We want the mean nearest-neighbour distance of MgZn5O6 (P3m1) to come to 2.016 Å, within 0.001 Å, and ask which biaxial strain in the (0001) plane achieves this. The answer comes from PBE calculations in VASP 6.6.1. The choice is restricted to -1, 0, +1 and +2 %, since these are the only settings at which a run can be made.

The search opens with a run at 0 %, which gives 2.000 Å. So far the value is too low. Physics gives a clear hint here: stretching a crystal usually moves its atoms apart. Following that hint, we move to +1 % and obtain 2.008 Å. By a straight-line estimate from the two latest runs, we need about +2.0 %. The closest setting is +2 %, which gives 2.017 Å. That is close enough to the target of 2.016 Å, so we stop.